The mean nearest-neighbour distance of CaBr2 (rutile) as a function of pressure: locating a target value

At what pressure does the mean nearest-neighbour distance of CaBr2 (rutile) reach 2.8213 Å, to within 0.0050 Å? We answer this with MACE-MPA-0 calculations in MACE 0.3.16. Calculations are available only at 0, 1, 2 and 3 GPa, so the answer has to be one of these settings.

We begin at 0 GPa and obtain 2.9150 Å. Because pressure usually brings the atoms closer together and the current value is too high, the search moves to 1 GPa. The result there is 2.8867 Å. From a straight line through the two latest points, the target should lie at roughly 3.3 GPa. A run at 3 GPa, the nearest setting to this, yields 2.8216 Å. That is close enough to 2.8213 Å, and the search stops after three runs.